The biaxial strain in the (001) plane is to be found at which Hg3SeS2 (C2) has a minimum direct gap of 1.08 eV, within 0.01 eV. Calculations are done with PBE+D3(BJ) in GPAW. The available settings are limited to -1, 0, +1 and +2 %.

The search begins at 0 %, which gives 0.98 eV.

This lies below the target. For a second point, the run at -1 % gives 0.92 eV.

A straight line through the last two runs reaches the target at about +1.7 %. The nearest available setting, +2 %, gives 1.08 eV.

This is within the tolerance of the target, and the search ends.

All runs described above are listed below in the order in which they were made.

```
strain (%)  minimum direct gap (eV)
0                              0.98
-1                             0.92
2                              1.08
```